Among 12 films that contain nitrogen, the workflow searches for one with a minimum direct gap of 1.40 eV within 0.06 eV. The minimum direct gap is obtained from LDA calculations in VASP 6.6.1, one candidate at a time. Earlier calculations provide the mean nearest-neighbour distance for every candidate, as shown in the following table.

| candidate | crystal structure | film | mean nearest-neighbour distance (Å) |
|---|---|---|---|
| LiSi2N3(110) | Cmc2_1 | 4.6 Å | 1.7150 |
| YScAl2N4(110) | – | 8 Å, Y at the surface | 2.0426 |
| B3PN2(100) | Imm2 | 8.3 Å | 1.5893 |
| MgGeN2(100) | Pna2_1 | 8.2 Å | 1.8372 |
| LaLuN2(110) | P4/mmm | 5.0 Å | 2.2459 |
| Sc3Ga2N5(100) | C2/m | 3.5 Å | 2.0041 |
| TaNO(001) | P2_1/c | 10.1 Å | 1.9623 |
| In3As2N(11-20) | P3m1 | 8.0 Å | 2.3462 |
| LuScAlN3(010) | Imm2 | 9.0 Å | 2.1179 |
| Ga3As2N(11-20) | P3m1 | 7.4 Å | 2.1503 |
| ScAlN2(110) | – | 8 Å, Sc at the surface | 2.0503 |
| SiGeSnN4(010) | P2_1/m | 6.2 Å | 1.7531 |

Previous results for films that contain nitrogen point to a common trend, in which candidates with a larger mean nearest-neighbour distance mostly have a smaller minimum direct gap. This trend is used to pick the next candidate. The search begins with In3As2N(11-20), which gives 0.57 eV. Since the value is too low, a candidate with a smaller mean nearest-neighbour distance is chosen next. This is LuScAlN3(010), whose mean nearest-neighbour distance is 2.1179 Å, and its result is 0.38 eV. With LuScAlN3(010), the result moved away from the target instead of toward it. The mean nearest-neighbour distance is a useful guide but not a complete one, and the search continues. To bring the value up, the next candidate should have a smaller mean nearest-neighbour distance. The choice is MgGeN2(100), at 1.8372 Å, which gives 1.43 eV. With this result inside the tolerance, the crystal is identified, and the workflow stops after three runs.